## Which of the crystals that contain potassium has the desired shear modulus?

Out of 11 crystals that contain potassium, we look for a crystal whose shear modulus comes to 16 GPa, allowing 3 GPa. Its shear modulus is computed candidate by candidate with PBE in the unnamed code. Before the search begins, it helps to recall the formation energy of each candidate, which earlier calculations have already provided. These values are given in the following table.

```
candidate,structure,formation energy (eV/atom)
RbK3Ni2O4,Amm2,-1.153
KHf2AlO6,Fm-3m,-2.270
K4ZnAsP,R3m,-0.440
K2NaAlP2,Ibam,-0.573
Rb3KNiHgO4,Amm2,-1.096
K2TaSbO6,P4/mmm,-2.056
CsKBa4As2Br4,Imm2,-1.642
KHf2BiO6,C2/m,-2.518
K2MgMnF6,C2/m,-2.861
KNaH2S2,Pm,-0.712
KLaZr2O6,P4/mmm,-3.178
```

In earlier results for crystals that contain potassium, a higher formation energy has mostly been accompanied by a lower shear modulus. We use this trend to decide which of the candidates to examine.

The search begins with K4ZnAsP, which yields 8 GPa. That result is too low, so a crystal with a lower formation energy comes next: KNaH2S2, whose formation energy is −0.712 eV/atom. It gives 5 GPa. Contrary to the rule of thumb, KNaH2S2 takes us further from the target. The formation energy evidently does not decide everything, and we carry on. Being below the target, the result points toward a lower formation energy, so we calculate Rb3KNiHgO4 (−1.096 eV/atom) and find 12 GPa. If the last two results are joined by a straight line, the target falls at a formation energy of about −1.315 eV/atom. The nearest candidate still available is RbK3Ni2O4, at −1.153 eV/atom, with a result of 13 GPa. With that, the search is over, since this crystal matches the target within the tolerance after four runs.